The question was at which pressure the lattice parameter c of Zr3TiS8 (Amm2) comes to 12.4247 Å, within 0.0100 Å. I answered it by calculations with PBE in GPAW. As it stands, we can compute results at 0, 1.5, 3 and 4.5 GPa and at no other settings.

The calculation at 0 GPa, the first of the series, gave 12.6854 Å. It is known that pressure usually shortens the lattice parameters. As the value was too high, the next run used 3 GPa, and the result was 12.5068 Å.

A linear estimate based on the last two runs gives about 4.4 GPa, so I took the nearest available setting, 4.5 GPa. It gave 12.4299 Å. With this result the target is met within the tolerance, after three runs.